Which of the point defects in crystals that contain germanium has the wanted maximum gap near the Fermi level

One candidate at a time, PBEsol calculations in VASP 6.6.1 give the maximum gap near the Fermi level of 13 point defects in crystals that contain germanium until one reaches 1.183 eV, within 0.100 eV. Candidates and their distance to the site's neighbours, from earlier calculations:

<table>
<tr><th>candidate</th><th>crystal structure</th><th>defect</th><th>mean distance to neighbours (Å)</th></tr>
<tr><td>Ru4Si3Ge</td><td>R3</td><td>As-doped, cell of 32 atoms</td><td>2.74</td></tr>
<tr><td>Ga4GeO8</td><td>C2/m</td><td>12.5% Pb</td><td>2.26</td></tr>
<tr><td>Si3Ge3N8</td><td>Cc</td><td>Ga-doped, cell of 28 atoms</td><td>1.89</td></tr>
<tr><td>Si3Ge2SnN8</td><td>Pm</td><td>Al-doped, cell of 28 atoms</td><td>1.87</td></tr>
<tr><td>GeO2</td><td>P4_2/mnm</td><td>In-doped, cell of 24 atoms</td><td>2.08</td></tr>
<tr><td>Mg2SiGeN4</td><td>Pc</td><td>6.25% S</td><td>2.21</td></tr>
<tr><td>Si2GeSnO8</td><td>Cmmm</td><td>Sb-doped, cell of 48 atoms</td><td>2.05</td></tr>
<tr><td>Mg2GeO4</td><td>spinel</td><td>Si-doped, cell of 56 atoms</td><td>1.68</td></tr>
<tr><td>Si4GeC5</td><td>Imm2</td><td>25% B</td><td>1.73</td></tr>
<tr><td>Si3Ge</td><td>Pm</td><td>Al-doped, cell of 24 atoms</td><td>2.43</td></tr>
<tr><td>Ge3Sn3N8</td><td>P-6</td><td>Bi-doped, cell of 28 atoms</td><td>2.18</td></tr>
<tr><td>Si3GeC4</td><td>P3m1</td><td>N-doped, cell of 32 atoms</td><td>1.93</td></tr>
<tr><td>SiGeO4</td><td>C222_1</td><td>Bi-doped, cell of 24 atoms</td><td>2.11</td></tr>
</table>

Among point defects in crystals that contain germanium, those with a larger distance to the site's neighbours mostly have a smaller maximum gap near the Fermi level, according to earlier results. The choice follows that.

A first run on Bi-doped Ge3Sn3N8 returns a maximum gap near the Fermi level of 0.209 eV. Too low. A crystal with a smaller distance to the site's neighbours comes next: N-doped Si3GeC4, at 1.93 Å. It gives 1.126 eV. This is the crystal that was looked for.